The task was to identify, among 15 crystals of two elements, a crystal with a minimum direct gap of 0.971 eV ± 0.200 eV. I calculated candidates one by one using PBE in Elk 10.4.9. Before these calculations, I relaxed all structures with LDA. Below, each candidate is shown with its mean atomic mass, known in advance.

| candidate | structure | mean atomic mass (u) |
|---|---|---|
| MgO | rock salt | 20.15 |
| SnS2 | I-42d | 60.94 |
| SnC | zinc blende | 65.36 |
| BP | wurtzite | 20.89 |
| GaP | wurtzite | 50.35 |
| GaP | zinc blende | 50.35 |
| GeS2 | I-42d | 45.58 |
| SrH2 | rutile | 29.88 |
| ScN | P6_3/mmc | 29.48 |
| ZrO2 | fluorite | 41.07 |
| BP | zinc blende | 20.89 |
| AlP | zinc blende | 28.98 |
| SiSn | R-3m | 73.40 |
| MgF2 | rutile | 20.77 |
| CeO2 | fluorite | 57.37 |

I guide the choice by a trend seen in earlier results for crystals of two elements: those with a higher mean atomic mass mostly have a smaller minimum direct gap.

Starting candidate: BP (zinc blende), result 3.447 eV. To bring the value down, I picked GeS2, with a higher mean atomic mass (45.58 u), and got 2.663 eV. The result is above the target. Next came SnS2, with a higher mean atomic mass of 60.94 u, which gave 1.628 eV. The two latest results, joined by a straight line, point to a mean atomic mass of roughly 70.69 u. I chose SiSn, whose mean atomic mass of 73.40 u is closest, and got 0.535 eV. From a straight line through the last two results, the target lies at a mean atomic mass of about 68.43 u. The run for SnC, the nearest remaining candidate at 65.36 u, gave 0.911 eV. With this result inside the tolerance, I have found the crystal, after five runs.